## Finding the biaxial strain in the (001) plane that gives Ga4TeSe3 (P2/m) a chosen mean nearest-neighbour distance

My aim was to find the biaxial strain in the (001) plane for which the mean nearest-neighbour distance of Ga4TeSe3 (P2/m) comes to 2.4843 Å with an accuracy of 0.0010 Å. I did this with r2SCAN+D3(BJ) in VASP. Runs were possible only at 0, +1.5, +3 and +4.5 %, so I had to choose from these values.

For a starting point I chose 0 %. This gave 2.4658 Å. Because stretching a crystal usually moves its atoms apart, and my value was too low, I tried +3 % next and obtained 2.4850 Å. Because this result is within the tolerance of the target, I did not need any further runs. From an interpolation between the runs, 2.4843 Å itself would be reached at about +2.89 %.